Finding the pressure at which LuScSi2O7 (C2) has the desired band gap

At what pressure does the band gap of LuScSi2O7 (C2) reach 4.817 eV, within 0.010 eV? This is determined by calculations with vdW-DF-cx in SIESTA. Runs can be carried out at the following settings only: 0, 2, 4 and 8 GPa.

The search begins at 0 GPa, with a result of 4.790 eV. The first value, obtained at the extreme setting, falls short of the target. Only one side is left open, and the next run, with 2 GPa, gives 4.858 eV. No setting meets the tolerance. The target of 4.817 eV lies between the results for 0 GPa and 2 GPa, which are neighbouring settings, but neither result is close enough. The closer of the two is 0 GPa, with 4.790 eV. A straight line between the two results reaches the target at about 0.8 GPa.